Which of 11 films with (010) faces has an ionisation energy within 0.10 eV of 7.19 eV? Candidates are calculated one by one with PBE in GPAW 26.7.0.

The following values of the band gap come from earlier calculations on the candidates.

```
candidate         crystal structure    film  band gap (eV)
Zn3Be3Se2S4(010)                 Cm  16.8 Å            2.7
Na2Bi2TeS3(010)                  Cm  10.4 Å            0.9
HfVO4(010)                       Pc   9.9 Å            0.2
SrMgF4(010)                  Cmc2_1  14.7 Å            6.3
Ge2SiN4(010)                 P2_1/m   7.6 Å            0.8
ZrHfO4(010)                      Pc   5.1 Å            3.4
TiSnPb2O6(010)                 Amm2  12.0 Å            2.1
AlGa3S6(010)                     Cm   3.7 Å            1.3
AlInO3(010)                      Cc   9.2 Å            2.0
Ga3Sb2As(010)                  Imm2   6.4 Å            0.2
Al2GaAs3(010)                  Imm2  18.3 Å            1.0
```

To steer the search, the trend from earlier results for films with (010) faces is used. Where the band gap is larger, the ionisation energy is mostly higher as well.

Zn3Be3Se2S4(010) is calculated first and gives 6.07 eV. Below target. Next is ZrHfO4(010), chosen for its larger band gap (3.4 eV), with the result 7.18 eV. The value falls inside the tolerance. This is the crystal the search was for.